## Na3AsP2H18 (P-3m1): biaxial strain in the (10-10) plane needed for a given in-plane stress

The biaxial strain in the (10-10) plane is sought at which the in-plane stress of Na3AsP2H18 (P-3m1) comes to 0.29 GPa, to within 0.06 GPa. Runs use PET-MAD-S 1.6 with UPET 0.3.1. The answer is limited to the computed settings, which are -1.5, -0.75, +0.75 and +1.5 %.

Starting at −1.5 %, the run gives −0.63 GPa. The last result is too low. As more stretching needs more tensile stress, the next candidate is +0.75 %, whose run gives 0.30 GPa. This is within the tolerance of the target, and the search ends after two runs.